Among films that contain antimony: which crystal has the ionisation energy we need

Which of 10 films that contain antimony has an ionisation energy of 4.538 eV, within 0.060 eV? We calculate the ionisation energy with PBE in VASP, one candidate at a time.

Earlier calculations give the band gap of each candidate. Here they are.

| candidate | crystal structure | film | band gap (eV) |
|---|---|---|---|
| AlSb(10-10) | wurtzite | 15.2 Å | 1.0 |
| GaIn2Sb3(010) | Imm2 | 13.8 Å | 0.2 |
| AlGaInBSb4(010) | Cm | 8.5 Å | 0.8 |
| GaIn3Sb4(010) | Cm | 9.2 Å | 0.7 |
| NaZnSb(100) | – | 9 Å, Zn at the surface | 0.2 |
| Ga3SbAs2(010) | Imm2 | 18.8 Å | 0.3 |
| InSbTe3(010) | Cc | 16.3 Å | 0.7 |
| Sr3Ca6BiSb2P3(110) | – | 9 Å, Sb at the surface | 0.3 |
| GaBSb2(11-20) | R3m | 8.1 Å | 0.3 |
| Ga2SbAs(11-20) | P3m1 | 8.5 Å | 1.1 |

Earlier results give us a rule of thumb for films that contain antimony. When the band gap is larger, the ionisation energy is mostly higher too. This guides which candidate we try.

First up is AlGaInBSb4(010), with an ionisation energy of 4.785 eV.

That is too high. So next we pick a crystal with a smaller band gap: GaIn3Sb4(010), at 0.7 eV. It gives 4.572 eV.

That is close enough to 4.538 eV. This crystal is the one we wanted.